Finding the share of Sb replaced by Si that sets the lattice parameter b of TaNb5Sb6 (Cm)

We ask at which share of Sb replaced by Si the lattice parameter b of TaNb5Sb6 (Cm) reaches 3.716 Å, within 0.004 Å. r2SCAN calculations in VASP answer this. Calculations are available only at 0, 5.56, 8.33 and 16.67 %.

At 16.67 %, the result is 3.639 Å.

The search began at an end of the available settings. That result falls short of the target. The next candidate is 8.33 %, on the only side left. It yields 3.688 Å.

A straight line through the last two runs reaches the target at about 3.6 %. The nearest available setting is 5.56 %. It gives 3.691 Å.

The change was in the right direction but too small. We go further, to 0 %, and obtain 3.718 Å.

The target is reached within the tolerance. In total, four runs were made.

An interpolation between the runs places exactly 3.716 Å at about 0.41 %.

A full list of the runs, in order, is given below.

\begin{tabular}{lr}
\hline
share replaced (\%) & b (Å) \\
\hline
16.67 & 3.639 \\
8.33 & 3.688 \\
5.56 & 3.691 \\
0 & 3.718 \\
\hline
\end{tabular}